At which biaxial strain in its plane does the density of states near the Fermi level of CuTe (single layer) come to 0.40 states/eV per atom, within 0.01 states/eV per atom? We answer this with PBE calculations in VASP 6.6.1. Calculations are only available at the following settings: 0, +1.5, +3 and +4.5 %.

We start at +1.5 %, which gives 0.38 states/eV per atom. Too low so far. Since one run gives no direction, we add a run at +4.5 % and get 0.46 states/eV per atom.

With the target between the values at +1.5 % and +4.5 %, a run at +3 %, which sits between them, is the obvious next step. It gives 0.41 states/eV per atom. That falls within the tolerance, which finishes the search after three runs. Between the runs, an interpolation puts exactly 0.40 states/eV per atom at roughly +2.50 %.